Which of 13 films with (001) faces has an electron affinity of 0.790 eV, to within 0.100 eV? The electron affinity is calculated with PBE in VASP, one candidate at a time. The following table lists the band gap of the candidates, as found in earlier calculations.

| candidate | crystal structure | film | band gap (eV) |
|---|---|---|---|
| Ba2SnO4(001) | I4/mmm | 13.4 Å | 2.251 |
| LuNbO4(001) | P2_1 | 10.7 Å | 2.495 |
| Sn(001) | diamond | 8.3 Å, H-capped | 0.754 |
| Na3HF2(001) | C2/m | 19.0 Å | 3.871 |
| CsI3(001) | Pnma | 10.5 Å | 1.954 |
| CaSe(001) | rock salt | 14.7 Å | 2.189 |
| LuTaO4(001) | P2/c | 7.9 Å | 3.194 |
| SiO2(001) | rutile | 4.0 Å | 1.929 |
| Ge(001) | diamond | 13.0 Å, H-capped | 0.611 |
| ScGaO3(001) | C2/m | 5.9 Å | 2.623 |
| KF(001) | – | 14 Å, K at the surface | 5.161 |
| CaO(001) | rock salt | 19.4 Å | 2.942 |
| HfGeO4(001) | I4_1/a | 10.6 Å | 3.524 |

Earlier results for films with (001) faces show that those with a larger band gap mostly have a smaller electron affinity. We use this to guide the choice. Starting with Sn(001), the calculation gives 4.283 eV. The result is above the target. The next candidate should have a larger band gap, and HfGeO4(001), at 3.524 eV, gives 3.990 eV. To bring the value down, we move to KF(001), whose band gap of 5.161 eV is larger. Its result is 0.803 eV. So this is the crystal we were seeking, and no further candidates need be examined.